### Picking a crystal from the films that contain aluminium by its ionisation energy

Target: an ionisation energy of 5.02 eV, within 0.06 eV, among 12 films that contain aluminium. Calculations are HSE06@PBE in GPAW, one candidate per run. The structures are not relaxed at this level. I took them from a PBEsol relaxation done beforehand. I collected the band gap of the candidates from earlier calculations:

| candidate | crystal structure | film | band gap (eV) |
|---|---|---|---|
| GaAlAs2(11-20) | R3m | 14.0 Å | 1.40 |
| GaAlN2(010) | Cm | 7.9 Å | 3.51 |
| AlAgSe2(110) | I-42d | 6.3 Å | 2.13 |
| InAlSb2(11-20) | R3m | 9.0 Å | 1.26 |
| AlGa3In2As6(10-10) | P31m | 6.1 Å | 1.37 |
| Al2BP3(100) | I-4m2 | 7.2 Å | 1.02 |
| Al3BiAs2(100) | I-4m2 | 10.4 Å | 0.65 |
| Al3Ga2AsP4(010) | Cm | 7.8 Å | 1.96 |
| Al2AsP(11-20) | P3m1 | 11.8 Å | 2.29 |
| AlGa2N3(11-20) | P3m1 | 7.9 Å | 3.01 |
| Al2InAs3(11-20) | P3m1 | 8.2 Å | 1.76 |
| AlIn3P4(11-20) | P3m1 | 8.1 Å | 2.44 |

From what I have seen before for films that contain aluminium, the band gap and the ionisation energy tend to rise together. I pick candidates on that basis. First run: GaAlN2(010), with an ionisation energy of 6.62 eV. That is too high, so next is a crystal with a smaller band gap: InAlSb2(11-20), at 1.26 eV. It gives 4.99 eV. This is within tolerance, so the search ends here after two runs.